**Selection by band gap among crystals that contain hafnium**

Target for this search: a band gap of 0.917 eV, within 0.200 eV, among 13 crystals that contain hafnium. The candidates are calculated one by one with rSCAN in GPAW 26.7.0. All calculations start from geometries relaxed with PBEsol. The following table gives the known mean atomic mass of each candidate.

```json
[
  {"candidate": "ZrHf3O8", "structure": "P-42m", "mean atomic mass (u)": 62.9},
  {"candidate": "HfNiSi", "structure": "half-Heusler", "mean atomic mass (u)": 88.4},
  {"candidate": "HfTiNi2Si2", "structure": "P-4m2", "mean atomic mass (u)": 66.7},
  {"candidate": "HfTiS4", "structure": "P-4m2", "mean atomic mass (u)": 59.1},
  {"candidate": "Hf3Ti3Al2Pt", "structure": "Amm2", "mean atomic mass (u)": 103.1},
  {"candidate": "Li2HfNiS4", "structure": "P2/m", "mean atomic mass (u)": 47.4},
  {"candidate": "HfO2", "structure": "fluorite", "mean atomic mass (u)": 70.2},
  {"candidate": "HfSnO4", "structure": "Cmmm", "mean atomic mass (u)": 60.2},
  {"candidate": "Hf3TiO8", "structure": "I-42m", "mean atomic mass (u)": 59.3},
  {"candidate": "HfAlPd2", "structure": "Heusler", "mean atomic mass (u)": 104.6},
  {"candidate": "HfTiSi2", "structure": "Pmn2_1", "mean atomic mass (u)": 70.6},
  {"candidate": "HfN", "structure": "rock salt", "mean atomic mass (u)": 96.2},
  {"candidate": "Hf3Ti3Al2Au", "structure": "Amm2", "mean atomic mass (u)": 103.3}
]
```

For crystals that contain hafnium, previous results indicate that the band gap is mostly smaller when the mean atomic mass is higher. This is used to order the candidates.

The search began with Hf3Ti3Al2Au. Its band gap came out as 0.000 eV.

As the value is too low, the search moved to a lower mean atomic mass, choosing HfN (96.2 u). The calculation gave 0.000 eV.

The value lies below the target. The next calculation was for HfNiSi, which has a lower mean atomic mass (88.4 u), and the result was 0.863 eV.

The result matches the target of 0.917 eV, so this is the crystal that was looked for. The search took three runs.